**Tuning the density of states near the Fermi level of WMoSi4 (Cmmm) by thickness of a film with (100) faces**

Target: a density of states near the Fermi level of 0.69 states/eV per atom for WMoSi4 (Cmmm), to within 0.01 states/eV per atom. Variable: thickness of a film with (100) faces. Calculations: PBE, GPAW. The crystal structures were relaxed beforehand with LDA. Calculations are available only at 4.5, 6.7, 9 and 11.2 Å.

Starting at 9 Å, the value obtained is 0.43 states/eV per atom.

The value falls short of the target. One run does not show which way to go, so the next is at 11.2 Å, giving 0.41 states/eV per atom.

Wrong direction. Reversing to 6.7 Å yields 0.62 states/eV per atom.

A further step in the same direction, to 4.5 Å, gives 0.69 states/eV per atom.

This meets the target within the tolerance. No further runs were made.